The band gap of 12 crystals of space group R32 is computed candidate by candidate at the rSCAN level in VASP until a value of 4.94 eV within 0.09 eV is obtained. The crystal structures had been relaxed beforehand with PBE. For every candidate, the mean atomic mass is already available and is listed below.

```
candidate  mean atomic mass (u)
AlGaO3                       29
GeO2                         35
YAl2InO6                     35
SnO2                         50
LaYSc2O6                     41
ScAlO3                       24
YAlO3                        33
SrSc2ZrO6                    36
SrSc2PbO6                    48
ZrAl2PbO6                    45
CaZrAl2O6                    28
AlInO3                       38
```

Candidates are selected on the basis that, for crystals of space group R32, earlier results mostly link a higher mean atomic mass with a smaller band gap.

1. For GeO2, chosen as the starting candidate, the band gap is found to be 3.53 eV.
2. A lower mean atomic mass is sought next because the value is too low, and ScAlO3, with a mean atomic mass of 24 u, gives 4.93 eV.

ScAlO3 meets the target of 4.94 eV with 4.93 eV, after two runs.